Which of 12 crystals that contain silicon has a bulk modulus of 117.1 GPa, to within 4.0 GPa? We calculate the bulk modulus for one candidate at a time, using PET-OMat-S in UPET.

From earlier calculations we already know the volume per atom of each candidate:

| candidate | structure | volume per atom (Å³) |
|---|---|---|
| Si10GeSnC8 | P1 | 12.87 |
| ZnSiS3 | R3c | 17.31 |
| NbV3Si3Ge | Pm | 14.36 |
| ZrVSiGe | Pmm2 | 16.48 |
| SiSn | wurtzite | 28.00 |
| HfTiSi2Ge2 | C2 | 16.19 |
| Ni2IrSi6 | P-3m1 | 14.12 |
| HfIrSi2 | Pmn2_1 | 15.30 |
| Si5SnC6 | P3m1 | 11.41 |
| HfCoPdSi2 | Cmme | 14.58 |
| TlIr2Si2 | P-3m1 | 17.43 |
| NbSi2Ge2C | Imm2 | 17.94 |

Among crystals that contain silicon, a larger volume per atom has mostly gone with a lower bulk modulus in earlier results, and this helps us decide what to try next.

The first candidate is Si5SnC6. Its bulk modulus comes out as 183.2 GPa.

We are above the target, so we go to NbSi2Ge2C, whose volume per atom is larger at 17.94 Å³. This gives 100.3 GPa.

The last two results define a straight line that reaches the target at a volume per atom of about 16.62 Å³. ZrVSiGe, with 16.48 Å³, is the closest of the remaining crystals, and it gives 118.2 GPa.

That is close enough to the target of 117.1 GPa, so the search ends with this crystal.